The aim is to identify the pressure for which the mean nearest-neighbour distance of GaCuSe2 (I-42d) equals 2.4552 Å to within 0.0020 Å. This is addressed by calculations with CP2K 2026.2 at the PBE level. Runs can be carried out at 0, 1, 2, 3 and 4 GPa and at no other settings.

The search is started at 1 GPa, which yields 2.4405 Å.

The last value was found to be too low. This points to the side of 0 GPa, because pressure usually brings the atoms closer together, and a value of 2.4545 Å was obtained with that setting. The result therefore agrees with the target of 2.4552 Å within the tolerance, so no further runs were made. In total, two runs were required.